For ScSb (rock salt), the question was at which pressure its mean nearest-neighbour distance would equal 2.8651 Å, to within 0.0030 Å. Runs with PET-OMAD-S in UPET 0.3.1 were made to answer it. Runs could be performed only at 0, 1.5, 3 and 4.5 GPa.

A first run was made at 0 GPa and gave 2.9013 Å. Because pressure usually brings the atoms closer together, and the value obtained so far was too high, the appropriate next setting was 1.5 GPa. It gave 2.8813 Å.

A straight line through the last two runs reached the target at about 2.7 GPa. The nearest available setting was 3 GPa, which gave 2.8635 Å. The result lay within the tolerance of the target, so the search for 2.8651 Å was complete after three runs.